Which of these 14 crystals of two elements reaches a shear modulus of 19.0 GPa, to within 2.0 GPa? Candidates were calculated one by one, SevenNet-0 in SevenNet. For reference, here is the volume per atom of every candidate, taken from earlier calculations:

```
candidate    structure  volume per atom (Å³)
ThNi2      cubic Laves                 16.29
Co3Au       Cu3Au type                 12.77
LiBi            P4/mmm                 23.91
SmS          rock salt                 22.77
Co3Pd             Imm2                 12.22
HfRu         CsCl type                 17.12
Zn3W        Cu3Au type                 14.48
NiW3             Fm-3m                 15.03
Fe4Ni             Fmmm                 11.37
CoAg2        CdI2 type                 15.52
BeS           wurtzite                 14.48
RbF        zinc blende                 31.20
Zn3O4            Fd-3m                 11.19
NbC          rock salt                 11.43
```

The choice is guided by earlier results for crystals of two elements, where a larger volume per atom mostly came with a lower shear modulus. I started with BeS. Result: 50.1 GPa. Since the value is too high, a larger volume per atom is needed. SmS, with 22.77 Å³, gives 25.9 GPa. Fitting a line through the last two results gives a volume per atom of roughly 25.13 Å³. Of the remaining crystals, LiBi comes closest with 23.91 Å³, and gives 8.8 GPa. Result after three runs: no hit. Based on the values so far and the search rule, the crystal being sought should have a volume per atom between 22.77 Å³ and 23.91 Å³, but none of the untried candidates falls in that range. Closest was SmS at 25.9 GPa.